We now ask which of 15 crystals that contain potassium has a band gap of 0.89 eV, within 0.10 eV, calculating the band gap for one candidate at a time with PBEsol in Quantum ESPRESSO. The starting point for these calculations was a set of structures already relaxed with PBE. The table below lists the mean atomic mass of every candidate, which is known in advance.

```
candidate   structure  mean atomic mass (u)
KFeTe2           C2/c                    88
K2PtC2          P-3m1                    59
KIO4           I4_1/a                    38
K2CoAgF6        Fm-3m                    36
K4AgAuBiSb         Cm                    99
K4AgAuBi2        C2/m                   110
K4Ag2SbAs        Amm2                    71
KH2N           P2_1/m                    14
KF          rock salt                    29
K2WBr3Cl3        Fmm2                    68
K2WBr5Cl         I4mm                    77
K2NaNb3O9        P3m1                    35
K2TaNbO6        Fm-3m                    45
KLaZr2O6         Pmm2                    46
KPd2O3           R-3m                    50
```

Our choice is guided by earlier results for crystals that contain potassium, in which a higher mean atomic mass mostly went along with a smaller band gap. For the first candidate, K2TaNbO6, the band gap comes to 1.73 eV. As the last result is too high, we pick K2WBr3Cl3, whose mean atomic mass of 68 u is higher, and find 0.00 eV. The straight line through the two most recent results reaches the target at a mean atomic mass of about 56 u. Choosing the nearest remaining crystal, K2PtC2 with 59 u, we find 0.88 eV. That falls within the tolerance, so the search ends here with this crystal after three runs.